### AlGa3O6 (R3): setting the mean nearest-neighbour distance by biaxial strain in the (0001) plane

The question is which biaxial strain in the (0001) plane brings the mean nearest-neighbour distance of AlGa3O6 (R3) to 1.921 Å, within 0.003 Å. Calculations with PET-OMAD-S in UPET answer it. Runs are possible only at -3, -1.5, 0, +1.5 and +3 %.

Run one is at −3 %. It gives 1.879 Å. So far the result is too low. Since stretching a crystal usually moves its atoms apart, the next setting is 0 %. It gave 1.908 Å.

Fitting a straight line to the last two points puts the target at about +1.3 %. The run at +1.5 %, the nearest option, gives 1.923 Å. This is close enough to 1.921 Å. The search is complete.

The runs are collected below. They are listed in the order they were carried out.

```
strain (%)  mean nearest-neighbour distance (Å)
−3                                        1.879
0                                         1.908
1.5                                       1.923
```